Strain along [001] under uniaxial stress needed for Al2SbAs (P-4m2) to reach a target transverse strain

Calculations with PBEsol in VASP were run to find the strain along [001] under uniaxial stress that brought the transverse strain of Al2SbAs (P-4m2) to 0.8 % within 0.1 %. Only the settings -2.4, -1.2, +1.2 and +2.4 % were available for runs.

Run one was done at +2.4 % and gave -0.8 %.

Because a crystal that is stretched in one direction usually shrinks across it, and because the value so far was too low, the search continued with +1.2 %. This run gave -0.4 %.

A straight-line estimate through the last two results gave roughly -2.4 %. Rounded to the nearest available setting, -2.4 %, this yielded 0.8 %.

The tolerance was met, and the search ended here.